Here we search among 12 crystals of space group P3m1 that contain nitrogen for one with a mean nearest-neighbour distance of 2.20 Å, within 0.02 Å. Each candidate is calculated in turn with LAK in VASP 6.6.1.

The mean atomic mass of each candidate is already known and is listed below.

```
candidate	mean atomic mass (u)
Ga2AsN	57.09
Al2GaN3	27.62
Sc2BN3	23.79
MgGeN2	31.24
GaBN2	27.14
HfMo2CN2	68.40
Zr2HfCN2	66.83
YScGaN3	40.93
ScBN2	20.95
MgSnN2	42.76
In2BN3	47.08
AlGaPN	35.42
```

Among crystals of space group P3m1 that contain nitrogen, a higher mean atomic mass has mostly gone together with a larger mean nearest-neighbour distance in earlier results. This helps us decide which candidate to try.

The first candidate is Sc2BN3, and its mean nearest-neighbour distance comes out as 1.84 Å. The result is below the target, so we pick a crystal with a higher mean atomic mass. In2BN3, at 47.08 u, gives 1.88 Å. That is too low, so next comes a crystal with a higher mean atomic mass: HfMo2CN2, whose mean atomic mass is 68.40 u. It gives 2.19 Å. This is the crystal we were looking for, and the search ends here.